Calculations with SevenNet-l3i5 in SevenNet 0.13.0 are used to find the biaxial strain in the (0001) plane at which the density of Al4Ni3Cu (R-3m) equals 5.931 g/cm³ to within 0.010 g/cm³. No settings other than -2, -1, 0, +1 and +2 % can be run.

Run 1 at 0 %: 5.888 g/cm³.

Status: the value is too low. It is known that stretching a crystal usually lowers its density. Setting -1 % lies on the side this indicates, and its result is 5.956 g/cm³. Neither -1 % nor 0 % gives a result within tolerance, although the target of 5.931 g/cm³ lies between them and no setting exists in between. The better of the two is -1 %, at 5.956 g/cm³. A linear estimate places the target at approximately -0.6 %.